# Finding a chosen effective hole mass among crystals of space group Pm

Question: which of 8 crystals of space group Pm has an effective hole mass of 0.893 mₑ, within 0.030 mₑ? The effective hole mass is calculated for one candidate at a time, with LDA in GPAW with local orbitals. All calculations start from structures relaxed with r2SCAN+D3(BJ). Listed here: minimum direct gap for every candidate, taken from earlier calculations.

\begin{tabular}{lr}
\hline
candidate & minimum direct gap (eV) \\
\hline
Sc3SbTe4Se2 & 0.545 \\
WMoSe2S2 & 1.462 \\
GaIn3Se2S2 & 0.439 \\
MgSn5O6 & 1.832 \\
Hf2Se3S & 0.551 \\
ZnSn5O6 & 1.661 \\
Mo2SeS3 & 1.506 \\
Ga3SbTe4Se2 & 0.583 \\
\hline
\end{tabular}

For crystals of space group Pm, earlier results link a larger minimum direct gap with a larger effective hole mass in most cases. Candidates are picked with this in mind.

First candidate: Hf2Se3S, with an effective hole mass of 0.237 mₑ.

To bring the value up, MgSn5O6 is chosen (minimum direct gap 1.832 eV, larger). Result: 0.958 mₑ.

By a straight-line estimate the target lies at a minimum direct gap of about 1.717 eV. Next is ZnSn5O6 (1.661 eV), the closest left: 0.874 mₑ.

Match found. The search ends with this crystal.